### Searching crystals that contain barium for a target volume per atom

Among 10 crystals that contain barium, one with a volume per atom of 13.89 Å³, within 0.20 Å³, is sought. Candidates are calculated one at a time with CHGNet 0.3.0 in the chgnet package. The mean atomic mass of each candidate is already known:

```
candidate            mean atomic mass (u)
BaLaGaO4 (I4mm)                     58.57
BaCu2S2 (I4/mmm)                    65.71
BaSrMgO3 (Imm2)                     49.54
BaSi2 (CdI2 type)                   64.50
BaSrZr2O6 (P4/mmm)                  50.34
BaNaNbBiO6 (F-43m)                  55.82
Ba2CoCuO6 (P-3m1)                   49.31
BaSrHfTiO6 (P4/nmm)                 54.73
Ba2MgTeO6 (Fm-3m)                   52.26
BaTiO3 (R3m)                        46.64
```

For crystals that contain barium, earlier results show that the volume per atom is mostly larger when the mean atomic mass is higher, so the next candidate is chosen with that in mind.

BaSrZr2O6 comes first. Its volume per atom is 15.10 Å³. The result is too high. Next is Ba2CoCuO6, whose mean atomic mass is lower at 49.31 u, and it gives 14.02 Å³. This crystal meets the target within the tolerance, which ends the search.